### Effective electron mass as a selection criterion for crystals that contain oxygen

Which of 13 crystals that contain oxygen has an effective electron mass of 0.61 mₑ, within 0.02 mₑ? The effective electron mass is calculated with PBEsol+D3(BJ) in GPAW, one candidate at a time. The structures were not relaxed with the method used here but were obtained earlier with PBE.

Values of band gap, known from earlier calculations, are as follows for each candidate.

| candidate | band gap (eV) |
|---|---|
| Mg2PbO4 (spinel) | 0.49 |
| KBe2BCl2O3 (R32) | 5.52 |
| BaO2 (I4/mmm) | 2.11 |
| Au2BiAsO8 (C2) | 1.13 |
| Mg4SnPbO8 (F-43m) | 0.93 |
| Mg3Zn2CdO6 (Cm) | 1.28 |
| LiLaSn2O6 (Fm-3m) | 1.33 |
| Na2ZnO2 (Ibam) | 1.35 |
| Cs6I4O (R-3c) | 1.85 |
| SiSn2CO8 (C2) | 2.38 |
| AlGaIn2O6 (P-6m2) | 1.53 |
| Na2AlGaSi4O12 (C2) | 4.55 |
| Ge2SnO6 (C222) | 2.29 |

Earlier results for crystals that contain oxygen show that those with a larger band gap mostly have a larger effective electron mass. This guides the choice of candidates.

1. The first candidate is Mg4SnPbO8. Its effective electron mass comes out as 0.17 mₑ.
2. Since the value falls short of the target, we turn to a crystal with a larger band gap, SiSn2CO8 (2.38 eV). Its result is 0.62 mₑ.

With a result this close to 0.61 mₑ, this crystal is the one looked for, and the search is complete.